This memo describes a search for the share of F replaced by O at which MgF2 (rutile) has a lattice parameter a of 4.647 Å, with a tolerance of 0.002 Å. The calculations use PBEsol in the unnamed code. Only the following settings can be evaluated: 0, 3.12, 6.25 and 12.5 %.

An initial run is made at 12.5 % and gives 4.670 Å. The first run used the setting at one end of the available range, and its result was too high. Only settings on one side therefore remain, and the next run uses 6.25 %. It gives 4.655 Å. Drawing a straight line through the two most recent results gives an estimate of about 2.9 %. At 3.12 %, the nearest setting available, the value is 4.647 Å. This satisfies the tolerance, and the search is concluded.